This search went through 9 films with (10-10) faces that contain tungsten to find one with a surface energy of 1.92 J/m², within 0.07 J/m², with the surface energy obtained for each candidate in turn from PET-OMat-S calculations in UPET 0.3.1. The mean nearest-neighbour distance of each candidate was already known from earlier calculations and is listed below.

```
candidate      crystal structure    film  mean nearest-neighbour distance (Å)
WN(10-10)               wurtzite  10.0 Å                                2.003
Al5W(10-10)               P6_322   4.2 Å                                2.634
Cu5W(10-10)               P6_322  11.7 Å                                2.525
TiWN2(10-10)               P-3m1   4.9 Å                                2.069
TaW2N3(10-10)              P-62m   4.3 Å                                2.097
NbW2(10-10)                P-3m1   7.8 Å                                2.608
TiWGe(10-10)               P-62m   6.1 Å                                2.548
TaW6(10-10)                  R-3  10.3 Å                                2.675
WMoC2(10-10)               P-3m1   7.6 Å                                2.134
```

The choice of the next candidate followed earlier results for films with (10-10) faces that contain tungsten, in which a larger mean nearest-neighbour distance was mostly accompanied by a higher surface energy. The calculation for the first candidate, WN(10-10), gave 0.90 J/m². The result was below the target, and we moved to a larger mean nearest-neighbour distance with Cu5W(10-10) (2.525 Å), which gave 2.09 J/m². With the result too high, we chose TaW2N3(10-10), whose mean nearest-neighbour distance of 2.097 Å was smaller. Its calculation gave 1.98 J/m². This was the crystal in question, found after three runs.